Search for the share of Hf replaced by Zr that brings the volume per atom of CaHfTe3 (Pnma) to 31.14 Å³, within 0.01 Å³. The values are calculated with PET-MAD-S 1.6 in UPET 0.3.1. The set of possible settings is fixed. It consists of 0, 25, 50, 75 and 100 %.

First run: 0 %, giving 31.01 Å³. The first run used a setting at one end of the range. Its result was too low. Only settings on one side remain. The next run uses 25 % and gives 31.08 Å³. The last two runs define a straight line. It hits the target near 46 %. The run at 50 %, the nearest setting, gives 31.14 Å³. The result is close enough to the target 31.14 Å³. No further run is needed.

Below is every run from the text above, in the order of calculation.

```
share replaced (%),volume per atom (Å³)
0,31.01
25,31.08
50,31.14
```